Our question: at what share of Ga replaced by In does the band gap of Ga3AsP2 (Cc) reach 1.95 eV, within 0.02 eV? We answer it with r2SCAN0 calculations in VASP 6.6.1. The crystal structures were relaxed beforehand, with r2SCAN. Runs are possible at 0, 33.3, 66.7, 83.3 and 100 %, and at no other setting.

We start at 66.7 %. The result is 2.23 eV. The value is above the target. With a single point we cannot yet see the direction. We try 100 %. The result is 1.92 eV. We have the target trapped between 66.7 % and 100 %. The next run goes in the middle ground, at 83.3 %. It returns 2.01 eV. None of the settings gives a result within the tolerance. The target of 1.95 eV is bracketed by the neighbours 83.3 % and 100 %. Of these, 100 % comes closest, with 1.92 eV. If we join the two results by a straight line, the target sits at about 94 %.